For TiNiSi (Pnma) we seek the thickness of a film with (001) faces that brings its surface energy to 2.55 J/m², allowing a tolerance of 0.02 J/m². The calculations are run with PBE in VASP 6.6.1. The calculations can be carried out only at the following settings: 3.5, 7, 10.5 and 14.1 Å.

At 3.5 Å the calculation gives 2.29 J/m².

With the first run made at a limit of the range and its value too low, settings on only one side are left for consideration. 10.5 Å is selected next. The result is 2.60 J/m².

With the target bracketed by 3.5 Å and 10.5 Å, the next trial is at 7 Å, which returns 2.56 J/m².

That result is close enough to the target of 2.55 J/m², and the search ends after three runs.

Collecting the runs together in the order in which they were made gives the following table.

```
thickness (Å)	surface energy (J/m²)
3.5	2.29
10.5	2.60
7	2.56
```